A target substitution energy among selenium-doped crystals

Calculations with PBEsol in the unnamed code are made, candidate by candidate, to find which of 12 selenium-doped crystals reaches a substitution energy of 3.1 eV within 0.2 eV. The distance to the site's neighbours of each candidate is known from earlier calculations and is listed below.

| candidate | crystal structure | defect | mean distance to neighbours (Å) |
|---|---|---|---|
| Ti2AlN | P6_3/mmc | Se-doped, cell of 32 atoms | 2.304 |
| InCuO2 | R-3m | Se-doped, cell of 28 atoms | 2.106 |
| Ti2InN | P6_3/mmc | Se-doped, cell of 32 atoms | 2.344 |
| Ca4In2N | I4_1/amd | Se-doped, cell of 28 atoms | 2.744 |
| Sc3B5As8 | Pm | Se-doped, cell of 32 atoms | 2.335 |
| SbO2 | C2/c | Se-doped, cell of 36 atoms | 1.896 |
| CsRbIn2Te4 | C2 | Se-doped, cell of 32 atoms | 2.622 |
| YBi2BrO4 | P4/mmm | Se-doped, cell of 32 atoms | 3.599 |
| PH4F | P6_3mc | Se-doped, cell of 36 atoms | 1.518 |
| MgPt5P | P4/mmm | Se-doped, cell of 28 atoms | 2.494 |
| HgTe | zinc blende | Se-doped, cell of 32 atoms | 2.956 |
| In3SbTe2 | Immm | Se-doped, cell of 30 atoms | 2.960 |

The choice is guided by earlier results for selenium-doped crystals, in which a larger distance to the site's neighbours mostly came with a lower substitution energy. The search starts with Se-doped In3SbTe2, which gives -0.3 eV. A smaller distance to the site's neighbours is sought because the last value is too low. The candidate Se-doped InCuO2 (2.106 Å) is taken and gives 3.2 eV. This result is close enough to 3.1 eV, and the crystal is taken as the one sought. In total, two runs were made.